### Finding the shear strain between [11-20] and [1-100] that gives Ti2W2SiC3 (P-3m1) the wanted mean nearest-neighbour distance

This section looks for the shear strain between [11-20] and [1-100] that brings the mean nearest-neighbour distance of Ti2W2SiC3 (P-3m1) to 2.1710 Å within 0.0007 Å. Each run is a PBEsol calculation in VASP. You can pick from 0, +1.2, +2.4 and +3.6 %, and no other settings are possible for the runs.

The first setting is 0 %, which gives 2.1813 Å.

The first run, at the outermost setting, gave a value that is too high. With that, the search can only move in one direction. Next comes +2.4 %, with a result of 2.1711 Å. This is within the tolerance of the target, so the search stops here.